Which of these 12 crystals of space group Amm2 has a density of 12.859 g/cm³, to within 0.300 g/cm³? To find out, we calculate the density for one candidate at a time, using PET-OMat-S in UPET.

The table below lists the mean atomic mass of each candidate, which is already known:

| candidate | mean atomic mass (u) |
|---|---|
| Ta3Nb4W2Mo | 137.81 |
| Pd5PtGe3 | 105.01 |
| NbAlCo | 59.61 |
| Si5Ge3 | 44.79 |
| TaNb2P3 | 76.61 |
| HfTa2Nb2N5 | 79.62 |
| Ni2Pd4Si3 | 69.70 |
| KHf2AsO6 | 56.70 |
| SrSnS3 | 60.50 |
| Zr2HfNi3 | 89.50 |
| Y2Re4GeSnC2 | 113.80 |
| WMoSi2Ge2 | 80.20 |

Earlier results for crystals of space group Amm2 show that those with a higher mean atomic mass mostly have a higher density as well. We can use this to guide our choice among the candidates.

First we take NbAlCo, for which the density is 6.980 g/cm³.

Too low. So the next pick has a higher mean atomic mass. Y2Re4GeSnC2, with 113.80 u, gives 10.966 g/cm³.

Since the value is too low, a crystal with a higher mean atomic mass is chosen next. This is Ta3Nb4W2Mo, with 137.81 u, and it gives 13.053 g/cm³.

This lies close enough to 12.859 g/cm³, so the search ends with this crystal after three runs.